For AlN (rock salt), the pressure is varied until the band gap lies within 0.02 eV of 4.47 eV. The band gap at each setting is calculated with PBEsol in the unnamed plane-wave code. Runs are available only at -2, -1, 0, 0.3, 0.7, 1.5, 3, 5, 7.5 and 10 GPa.

We begin at 0 GPa and obtain 4.55 eV. This is too high, and one run does not show which way to go, so a second run is made at 1.5 GPa. It gives 4.60 eV. The last two results, joined by a straight line, point to about -2.40 GPa. We run the nearest available setting, -2 GPa, and obtain 4.47 eV. This is within the tolerance, and the search ends.